### Ge3SnO8 (Cmmm): setting minimum direct gap by strain along [010] under uniaxial stress

Ge3SnO8 (Cmmm): the strain along [010] under uniaxial stress that gives a minimum direct gap of 1.237 eV within 0.010 eV is sought. Each run uses PBEsol in GPAW. The grid of settings is fixed at -2.4, -1.2, 0, +1.2 and +2.4 %, so every run has to use one of these.

First run at 0 % gives 1.133 eV. The value is below target. To find the direction, a second run at -2.4 % gives 1.243 eV. This is within tolerance of the target, so the search ends.